**Searching crystals that contain indium for a wanted band gap**

I am looking for a crystal among 9 crystals that contain indium whose band gap is 0.52 eV, within 0.06 eV. Each candidate is calculated in turn with r2SCAN in VASP 6.6.1. These calculations start from structures relaxed earlier with PBE. Each candidate's mean atomic mass is already available and appears in the table below.

```
candidate      structure  mean atomic mass (u)
AlGa2InSb4           R3m                  96.0
LiInSe2              R3m                  69.9
In2CdTe2Se2           C2                 107.9
ScInCu2O4           P312                  43.9
Sc2Zr2GaIn         P-6m2                  76.2
AlInBAs2P         C222_1                  55.6
InAg                C2/m                 111.3
Cr2InBiO6             R3                  52.4
InBiSb2Te4Se2         Pm                 123.6
```

For crystals that contain indium, those whose mean atomic mass is higher have mostly had a band gap that is smaller, according to earlier results. That guides which candidate comes next.

Starting with InAg, the band gap is 0.00 eV.

The result is below the target. I turn to a crystal with a lower mean atomic mass, AlGa2InSb4 (96.0 u), which gives 0.00 eV.

Below target. The next choice is LiInSe2, with a lower mean atomic mass of 69.9 u, giving 0.55 eV.

With this, the crystal that meets the target of 0.52 eV is found, and the search ends.